The candidates are 11 crystals of space group R3m. The goal is a Young's modulus of 126.81 GPa, within 3.00 GPa. Each candidate is calculated separately with PBEsol in the unnamed code.

Earlier calculations provide the starting data. The table lists the mean nearest-neighbour distance for each candidate.

```
candidate   mean nearest-neighbour distance (Å)
TaMoC2                                     2.02
AlGa4As5                                   2.45
TiNbMoC2                                   2.12
TiVC                                       2.03
CuGePS                                     2.22
GaIn6P7                                    2.50
Ti2CoCuSb2                                 2.51
MgInAsSe                                   2.60
Al4GaP5                                    2.37
Ga5Sb4As                                   2.58
AlGa4P5                                    2.36
```

For crystals of space group R3m, earlier results show a trend. Where the mean nearest-neighbour distance is larger, the Young's modulus is mostly lower. The choice of candidates follows this trend.

1. Candidate one is AlGa4As5. It yields 105.85 GPa.
2. Since the value is too low, the next crystal needs a smaller mean nearest-neighbour distance. Al4GaP5 has a mean nearest-neighbour distance of 2.37 Å. Its calculated value is 119.34 GPa.
3. From the two latest results, a linear estimate puts the target at a mean nearest-neighbour distance of 2.33 Å. The next candidate is AlGa4P5, whose mean nearest-neighbour distance is 2.36 Å. The calculation gives 128.47 GPa.

This crystal meets the tolerance. The search among candidates is complete.